To determine at which strain along [0001] under uniaxial stress the minimum direct gap of Zn4CdS5 (R3m) comes to 1.625 eV (within 0.007 eV), we performed a series of PBE+D3(BJ) calculations with Quantum ESPRESSO. Structural relaxation preceded these calculations and was done with PBEsol. Runs can be carried out only at 0, +0.75, +1.5 and +2.25 %, with no intermediate settings.

The first run, at 0 %, gives 1.664 eV.

With the first run placed at one end of the range of settings and its result too high, all remaining candidates lie on a single side. Among them, +0.75 % comes next, and it gives 1.620 eV. With this result inside the tolerance, the search stops, having taken two runs in total.